# Which of the crystals of space group Pmmm that contain nitrogen has the wanted density of states near the Fermi level?

This section looks for a crystal among 9 crystals of space group Pmmm that contain nitrogen whose density of states near the Fermi level is 0.494 states/eV per atom, give or take 0.004 states/eV per atom. Candidates are calculated one by one with r2SCAN in the unnamed code. For reference, the following table lists the mean nearest-neighbour distance of each candidate, taken from earlier calculations.

| candidate | mean nearest-neighbour distance (Å) |
|---|---|
| Hf3VN4 | 2.2216 |
| Ti3NbN4 | 2.1162 |
| Ti3MoN4 | 2.1072 |
| ZrHf3N4 | 2.2541 |
| ZrTi3N4 | 2.1294 |
| ZrHfTi2N4 | 2.1960 |
| HfTi3N4 | 2.1284 |
| Hf3TiN4 | 2.2174 |
| Hf3NbN4 | 2.2239 |

Looking at earlier results for crystals of space group Pmmm that contain nitrogen, a larger mean nearest-neighbour distance usually comes with a lower density of states near the Fermi level. The search makes use of this.

1. The first candidate is HfTi3N4, with a density of states near the Fermi level of 0.383 states/eV per atom.
2. Too low, so a smaller mean nearest-neighbour distance is called for. The next choice is Ti3MoN4, at 2.1072 Å, and it yields 0.495 states/eV per atom.

That settles it: this is the crystal the search set out to find.